Finding the strain along [11-20] under uniaxial stress at which GaIn3Se4 (P3m1) reaches a target density

Using VASP with PBE+D3(BJ), we search for the strain along [11-20] under uniaxial stress that gives GaIn3Se4 (P3m1) a density of 5.320 g/cm³, accepting any result within 0.004 g/cm³ of this value. Within the present set of calculations, the setting can take only the values -1, 0, +1 and +2 %, and values in between are not accessible.

A first calculation at 0 % gives a value of 5.371 g/cm³. As the current result is too high and stretching a crystal usually lowers its density, the search continues on the side this indicates, with +1 %. That run gives 5.345 g/cm³. The linear estimate from the last two runs places the target at roughly +2.0 %, so the next run is made at +2 %, the nearest setting available. It gives 5.319 g/cm³. Since this falls inside the tolerance, the search ends, after three runs in total.